**Effect of biaxial strain in the (110) plane on the density of Nb3Ge (Pm-3n)**

At what biaxial strain in the (110) plane does the density of Nb3Ge (Pm-3n) come to 8.745 g/cm³, within 0.020 g/cm³? Calculations with r2SCAN in VASP answer this. The runs are restricted to -2, -1, 0, +1 and +2 %.

Initially, at 0 %, the value is 8.574 g/cm³. With the current value too low, the search moves to -2 %, because stretching a crystal usually lowers its density. This setting gives 8.749 g/cm³. The target of 8.745 g/cm³ is thus met within the tolerance. The exact target of 8.745 g/cm³ corresponds, by interpolation, to about -1.95 %.